Let's find the biaxial strain in the (10-10) plane at which the minimum direct gap of AlAs (wurtzite) hits 2.80 eV, within 0.02 eV. We use PySCF with PBE0 for each run. One thing to keep in mind is that the structures were relaxed with PBEsol before these calculations were done. The settings we can run are -3, -2, -1 and 0 %, and those are the only ones available to us.

A first run at 0 % gives 3.16 eV. Starting at the edge of the available settings gave a value above what we want. Nothing lies past that edge, so the search can only continue inward, with −2 %. That run gives 2.96 eV. A straight line through the two most recent points crosses the target at about −3.6 %. Running at the nearest setting, −3 %, gives 2.81 eV. That is within the tolerance of the target, so the search ends here.